Formation energy as a criterion for choosing among crystals that contain gallium

Among 14 crystals that contain gallium, one is sought whose formation energy equals −2.88 eV/atom to within 0.10 eV/atom. Candidates are calculated in turn with PBEsol, using Quantum ESPRESSO 7.5. Earlier calculations provide the mean nearest-neighbour distance for every candidate. These values are given in the following table.

| candidate | mean nearest-neighbour distance (Å) |
|---|---|
| GaPd (P2_13) | 2.532 |
| AlGa2AsP2 (C222_1) | 2.376 |
| Mn4AlGa3 (Pmmm) | 2.597 |
| GaIn5Sb3AsP2 (Pm) | 2.607 |
| Ga2InBi2Sb (P3m1) | 2.724 |
| Al2Ga2Sb3As (Fmm2) | 2.542 |
| GaAlAs2 (I-42d) | 2.455 |
| Y2GaInO6 (R3) | 2.076 |
| Y2AlGaO6 (Cm) | 1.987 |
| Y3GaN4 (R-3m) | 2.337 |
| AlGaS3 (R-3) | 2.373 |
| GaInAg2O4 (P2/m) | 2.039 |
| Ga5Cd (P-6m2) | 2.924 |
| AlGaBiAs (P3m1) | 2.554 |

Earlier results for crystals that contain gallium show that those with a larger mean nearest-neighbour distance mostly have a higher formation energy. This guides the choice of candidates.

Ga5Cd is calculated first and gives 0.04 eV/atom. Since the value is too high, Y2GaInO6 is calculated next, its mean nearest-neighbour distance (2.076 Å) being smaller. The result is −2.64 eV/atom. According to a linear estimate, a mean nearest-neighbour distance of approximately 2.000 Å should meet the target. The nearest of the remaining crystals is Y2AlGaO6, whose mean nearest-neighbour distance is 1.987 Å, and the calculation gives −2.94 eV/atom. Since this result is within the tolerance, the crystal in question is the one looked for.